To find the pressure at which Pb (fcc) attains a product of resistivity and mean free path of 7.893 ×10⁻¹⁶ Ω m², within 0.020 ×10⁻¹⁶ Ω m², we performed a series of LDA calculations with FLEUR MaX-R8.1. The structures entering the calculations were taken from an earlier relaxation with PBEsol. Since runs are possible only at 0, 1, 2 and 3 GPa, the answer is restricted to these values.

Starting at 0 GPa, we obtain 8.035 ×10⁻¹⁶ Ω m². With the first run at the edge of the range giving too high a value, the search could continue in one direction only, and the run at 2 GPa then gave 7.743 ×10⁻¹⁶ Ω m². A straight line through the last two results reaches the target at about 1.0 GPa. The nearest available setting is 1 GPa, which gives 7.881 ×10⁻¹⁶ Ω m². This value lies within the tolerance, so the search was complete after three runs.

All calculations referred to in the preceding paragraphs are gathered in the table below, listed chronologically.

| pressure (GPa) | resistivity × mean free path (×10⁻¹⁶ Ω m²) |
|---|---|
| 0 | 8.035 |
| 2 | 7.743 |
| 1 | 7.881 |